Which biaxial strain in its plane brings the ionisation energy of HfPtS4 (single layer) to 6.071 eV, within 0.007 eV? The answer is sought with PBEsol in GPAW 26.7.0. Calculations are available only at the following settings: 0, +0.5, +1 and +1.5 %.

We start at 0 % and obtain 5.983 eV.

Starting at an extreme setting gave a value below the target. The remaining candidates therefore all lie on one side, and +1 % is tried next. The result is 6.075 eV.

That falls within the tolerance, which ends the search. It took two runs in total.

An interpolation between the runs gives about +0.957 % for exactly 6.071 eV.